Screening crystals of space group Cmmm by maximum zone-centre phonon frequency without LO shift

We look among 11 crystals of space group Cmmm for one whose maximum zone-centre phonon frequency without LO shift is 512 cm⁻¹, to within 10 cm⁻¹. Each candidate is calculated separately with PET-OMat-S in UPET.

Earlier calculations give the mean nearest-neighbour distance for each candidate, as follows.

```json
[
  {"candidate": "TaNb3P4", "mean nearest-neighbour distance (Å)": 2.54},
  {"candidate": "CdFe4PbB4", "mean nearest-neighbour distance (Å)": 2.13},
  {"candidate": "Co2NiRu3", "mean nearest-neighbour distance (Å)": 2.57},
  {"candidate": "Al2GaCo2Pt", "mean nearest-neighbour distance (Å)": 2.51},
  {"candidate": "TaNb3N4", "mean nearest-neighbour distance (Å)": 2.20},
  {"candidate": "YInN2", "mean nearest-neighbour distance (Å)": 2.37},
  {"candidate": "Ti3MoN4", "mean nearest-neighbour distance (Å)": 2.12},
  {"candidate": "Co2NiMo3", "mean nearest-neighbour distance (Å)": 2.63},
  {"candidate": "Al6CoPt5", "mean nearest-neighbour distance (Å)": 2.58},
  {"candidate": "Zr2InCdNi", "mean nearest-neighbour distance (Å)": 2.69},
  {"candidate": "CoNi2RuSi8", "mean nearest-neighbour distance (Å)": 2.35}
]
```

Among crystals of space group Cmmm, a larger mean nearest-neighbour distance has mostly gone with a lower maximum zone-centre phonon frequency without LO shift in earlier results, so the search uses that.

Starting with Ti3MoN4, we get a maximum zone-centre phonon frequency without LO shift of 577 cm⁻¹. Too high, so we go to a larger mean nearest-neighbour distance: TaNb3N4 (2.20 Å), which gives 513 cm⁻¹. That matches the target of 512 cm⁻¹, so this crystal is the one, found after two runs.